## The refractive index across crystals of two elements: a search for one value

The task: find, among 15 crystals of two elements, a crystal whose refractive index is 1.42, within 0.05. Each candidate gets its own PBEsol calculation in VASP 6.6.1. Earlier calculations give the band gap of each candidate:

```
candidate	structure	band gap (eV)
RbO	P-62m	2.001
TiO2	P3_221	3.389
SiO2	Pa-3	4.354
CsF	rock salt	5.361
TiO2	I4_1/amd	2.063
Al2S3	R3	1.887
AgBr	rock salt	0.498
SnO2	I-42d	2.315
BeF2	P3_121	8.375
CaI2	Pnnm	3.334
ZnS	P6_3mc	2.122
BeTe	zinc blende	1.828
YF3	ReO3 type	7.323
MgF2	fluorite	6.274
ZrO2	P2_1/c	3.573
```

Earlier results on crystals of two elements point to a trend: where the band gap is larger, the refractive index is mostly lower. This trend guides the choice.

Our first choice, RbO, yields 1.69.

That is too high, so we turn to a crystal with a larger band gap: CaI2, with 3.334 eV. It gives 2.00.

Contrary to the rule of thumb, CaI2 takes us further from the target. Clearly, the band gap is not all that counts. We need a lower value, so we choose MgF2, with a larger band gap of 6.274 eV. Its result is 1.46.

With this crystal the search is complete after three runs, since it is the one we are looking for.